This search looked for the strain along [110] under uniaxial stress that brought the minimum direct gap of NbAlPb2O6 (P4/mmm) to 0.857 eV, with a tolerance of 0.007 eV, using WC in ABINIT. All structures used here had been relaxed beforehand with PBE. The workflow allowed runs at 0, +1, +2 and +3 % and at no other settings.

The search began at 0 %, which gave 0.931 eV. A value that was too high came from the first run, which had used the setting at the end of the range. The search therefore continued with +1 % on the only side left, and this run gave 0.904 eV. From the last two runs, a linear estimate placed the target near +2.7 %. The nearest available setting, +3 %, gave 0.837 eV. A linear estimate from the last two runs put the target at about +2.4 %, so the next run was made at the nearest available setting, +2 %. It gave 0.873 eV. The workflow stopped without success. Neither +2 % nor +3 %, adjacent among the available settings, gave a result within the tolerance, although the target of 0.857 eV lay between them. +2 % was the closer, giving 0.873 eV. A linear estimate put the matching setting at about +2.4 %.